The question is which of 12 crystals that contain hafnium has a density of 8.788 g/cm³, within 0.200 g/cm³. I answer it by calculating the candidates one after another with MACE-MPA-0 in MACE.

The mean atomic mass of each candidate is already known and is listed below.

```
candidate   structure  mean atomic mass (u)
ZrHfSi4          Pmma                 63.68
Y2HfNbO7           Cm                 51.02
HfNbO4           C2/m                 55.90
HfTiAlCuO6         R3                 41.29
MgHfZnSiO6         R3                 39.23
Hf5Si4N          R-3m                101.88
HfNb2MnP2      Pmn2_1                 80.20
HfSi4C5           R3m                 35.09
HfNbC2         P4/mmm                 73.85
Hf3CrN4         Pm-3m                 80.44
CaLiHfNbO6      F-43m                 41.44
Zr2Hf4P5C          Cm                 88.61
```

Earlier results for crystals that contain hafnium indicate that the density tends to be higher when the mean atomic mass is higher, so I chose candidates with this in mind.

The first calculation, for ZrHfSi4, gives 6.440 g/cm³. The value is too low. So the next pick is Zr2Hf4P5C, whose mean atomic mass is higher, at 88.61 u. It gives 8.687 g/cm³. This crystal meets the target of 8.788 g/cm³, and I stopped the search here.